Using LDA in FLEUR MaX-R8.1, we search for the strain along [001] under uniaxial stress at which the minimum direct gap of GeSe (Pnma) lies within 0.009 eV of 0.728 eV. Before these calculations, the structures were relaxed with rev-vdW-DF2, a different method. In this exercise the calculations can be carried out only at the settings -4.5, -3, -1.5 and 0 %, so the answer must be chosen from among these values.

We begin at 0 % and obtain 0.814 eV.

The value from the first run, made at an extreme setting, is too high. Because no setting lies further out on that side, the search must turn toward the others, and the next run, with -1.5 %, gives 0.730 eV. This is within the tolerance of the target, so the search ends here.